Search for a target elastic constant C11 among crystals that contain lutetium

This entry documents a search among 13 crystals that contain lutetium for an elastic constant C11 of 224 GPa (tolerance 9 GPa), evaluating candidates individually with MACE-MPA-0 in MACE 0.3.16.

Earlier calculations give the following values of formation energy for the candidates.

| candidate | structure | formation energy (eV/atom) |
|---|---|---|
| LuPdGe | P6_3mc | −0.96 |
| LuScGa2O6 | P-3m1 | −2.89 |
| LuYO3 | P-3m1 | −3.70 |
| LuAl3 | P6_3/mmc | −0.40 |
| LuYSc2O6 | R3 | −3.69 |
| Lu3Sb2S | P-3m1 | −1.26 |
| Lu2ZnS4 | spinel | −1.70 |
| NaLuZr2O6 | Fm-3m | −2.91 |
| LuNbO4 | I4_1/amd | −3.20 |
| La2LuScO6 | P3m1 | −3.55 |
| LaLuCu2Te2O2 | P4mm | −1.90 |
| Lu2Zr2O7 | Fd-3m | −3.57 |
| LuGa3 | Cu3Au type | −0.51 |

Earlier results for crystals that contain lutetium show that those with a higher formation energy mostly have a lower elastic constant C11. This guides the choice of the next candidate.

Calculated first, LaLuCu2Te2O2 has an elastic constant C11 of 135 GPa. Too low, so the search moves to a lower formation energy. LuNbO4, with −3.20 eV/atom, gives 230 GPa. As the result falls within the tolerance, this crystal is the one the search was for.